The task is to find the biaxial strain in the (0001) plane at which GaN (wurtzite) has a volume per atom of 11.13 Å³, within 0.02 Å³. Calculations with PBEsol, run in Quantum ESPRESSO, provide the answer. The available runs cover -2.25, -1.5, -0.75 and 0 % and nothing in between.

Starting from 0 %, the calculation gives 11.37 Å³. It is known that stretching a crystal usually gives it more volume. With the current value too high, the search moves to −0.75 % and obtains 11.25 Å³.

A straight line through the last two runs reaches the target at about −1.50 %. The nearest available setting is −1.5 %, which gives 11.12 Å³. That meets the target: at −1.5 %, the value is 11.12 Å³, after three runs in all.